We seek, among 11 crystals that contain aluminium, one with a maximum zone-centre phonon frequency without LO shift of 356 cm⁻¹ (tolerance 10 cm⁻¹). Candidates are calculated one by one with MACE-MPA-0 in MACE. Known values of mean atomic mass for the candidates:

| candidate | structure | mean atomic mass (u) |
|---|---|---|
| Al9CuAgIr | P4mm | 50.5 |
| Hf5Al2C3 | R-3m | 98.2 |
| Sc2AlGaN4 | I-4 | 30.3 |
| La2AlGa3Ni2 | Amm2 | 78.9 |
| AlCo4Ge3 | R3 | 60.1 |
| AlGaAg2O4 | P-6m2 | 47.1 |
| AlGaIn2S6 | Cm | 51.9 |
| Ti2TaAlW4 | P4/mmm | 129.9 |
| AlInCu2O5 | P6_3/mmc | 38.8 |
| Al5Hg | P2/m | 55.9 |
| NaAlHg2As2 | Ibam | 100.2 |

For crystals that contain aluminium, earlier results show the maximum zone-centre phonon frequency without LO shift is mostly lower where the mean atomic mass is higher. That points the way.

We begin with La2AlGa3Ni2, which gives 275 cm⁻¹.

Too low. We therefore take Al5Hg, whose mean atomic mass is lower (55.9 u), and obtain 238 cm⁻¹.

Contrary to the rule of thumb, Al5Hg took the result further from the target. The mean atomic mass alone does not decide the matter, and we go on. Since the value falls short of the target, we choose a lower mean atomic mass: Sc2AlGaN4 (30.3 u), which gives 612 cm⁻¹.

From the last two results, a straight line places the target at about 47.8 u in mean atomic mass. We take AlGaAg2O4 (47.1 u) and obtain 659 cm⁻¹.

For AlGaAg2O4 the value moved the wrong way, so the mean atomic mass is clearly not the only factor. The search carries on. Since the value exceeds the target, we choose a higher mean atomic mass: AlGaIn2S6 (51.9 u), which gives 357 cm⁻¹.

We have found the crystal matching 356 cm⁻¹, after five runs.